Which of 11 crystals of space group P-43m has a minimum optical phonon frequency of 38 cm⁻¹, within 3 cm⁻¹? To answer this, I calculated the minimum optical phonon frequency of one candidate after another with MACE-MPA-0 in MACE 0.3.16.

Each candidate's mean nearest-neighbour distance was already available from earlier calculations. I list them here.

| candidate | mean nearest-neighbour distance (Å) |
|---|---|
| Cu4ICl3 | 2.41 |
| KMnCu3S4 | 2.31 |
| Mg3Ni3P4 | 2.36 |
| Al4SbAs3 | 2.51 |
| CuBC4N4 | 1.28 |
| Ti4GeC3 | 2.12 |
| Ni4N | 1.74 |
| V4Fe7RhSi4 | 2.41 |
| In3BN4 | 1.83 |
| In4BiSb3 | 2.88 |
| Rb4ZrSe4 | 2.99 |

To choose among the candidates, I relied on earlier results for crystals of space group P-43m: in these, the minimum optical phonon frequency is mostly lower where the mean nearest-neighbour distance is larger.

Starting with Ni4N, I obtain 116 cm⁻¹.

Because this is too high, I picked Rb4ZrSe4 next, with a larger mean nearest-neighbour distance (2.99 Å). The calculation yields 32 cm⁻¹.

Linearly, the last two results suggest a mean nearest-neighbour distance of roughly 2.90 Å. The nearest remaining candidate, In4BiSb3 (2.88 Å), gives 37 cm⁻¹.

With this result, the crystal meets the target value 38 cm⁻¹, and no further candidates were needed.